Goal: the share of Ti replaced by Zr at which TiNiGe (half-Heusler) has a lattice parameter a of 5.70 Å, within 0.01 Å. Calculations with LDA in CP2K 2026.2. The settings are limited to 0, 25, 50, 75 and 100 %.

Start at 100 %, giving 5.76 Å. Too high at the first run, which used the outermost setting. The next run therefore uses 50 % and gives 5.65 Å. By a linear estimate the target lies at about 73 %. Next run at 75 %, the nearest setting: 5.71 Å. 75 % meets the target: 5.71 Å, against 5.70 Å, after three runs.